Dependence of the lattice parameter c of WMoO6 (P4/mmm) on pressure

The target is a lattice parameter c of 7.616 Å for WMoO6 (P4/mmm), to within 0.009 Å. The setting varied is pressure, and each run uses MACE-MPA-0 in MACE 0.3.16. Of all possible settings, only 0, 4, 8 and 16 GPa are covered by calculations.

The search begins at 0 GPa, with a result of 7.713 Å.

Given that pressure usually shortens the lattice parameters, and that the present result is too high, the search continues with 8 GPa. The value there is 7.617 Å.

The search is complete after two runs, since the result lies within the tolerance.